Which share of S replaced by Se gives CuInS2 (P-4m2) a median optical transition energy of 3.331 eV, within 0.070 eV, is determined here by calculations with r2SCAN in VASP. Runs could be performed at 0, 12.5, 62.5 and 87.5 % and at no other settings.

Starting at 12.5 %, the value obtained is 4.496 eV.

With the result too high and no direction yet known, a second run is made at 0 %, giving 4.658 eV.

Turning in the other direction, a run at 62.5 % gives 3.783 eV.

On a straight line through the two latest results, the target falls at about 95 %, and the run at 87.5 %, the nearest available setting, gives 3.332 eV.

The result falls within the tolerance, which concluded the search.